This section describes a search among 10 crystals of space group I-4m2 for an elastic constant C12 of 105.23 GPa (tolerance 6.00 GPa). Candidates were calculated sequentially with MACE-MPA-0 in MACE 0.3.16. The mean nearest-neighbour distance of each candidate, as known from earlier calculations, is listed in the table below.

| candidate | mean nearest-neighbour distance (Å) |
|---|---|
| SrMnCoAs2 | 2.5562 |
| FePdB2 | 1.9968 |
| Hf2SiSnO8 | 1.8545 |
| Ge4Pb | 2.5474 |
| AlIn2N3 | 2.0537 |
| Si2Ge3Sn | 2.4631 |
| Si9C | 2.2510 |
| KFeNiAs2 | 2.5469 |
| TiVO4 | 1.9461 |
| AlGa2SbAs2 | 2.5213 |

Previous results for crystals of space group I-4m2 show a general tendency for the elastic constant C12 to be lower when the mean nearest-neighbour distance is larger, and candidates were chosen with this in mind.

1. We began with Si2Ge3Sn, obtaining an elastic constant C12 of 35.68 GPa.
2. Being below the target, this result points to a smaller mean nearest-neighbour distance. AlIn2N3, with 2.0537 Å, was therefore calculated next and gives 53.81 GPa.
3. Since the result is too low, a candidate with a smaller mean nearest-neighbour distance was selected, namely Hf2SiSnO8 (1.8545 Å), which gives 108.66 GPa.

This crystal meets the requirement, and no further candidates were examined.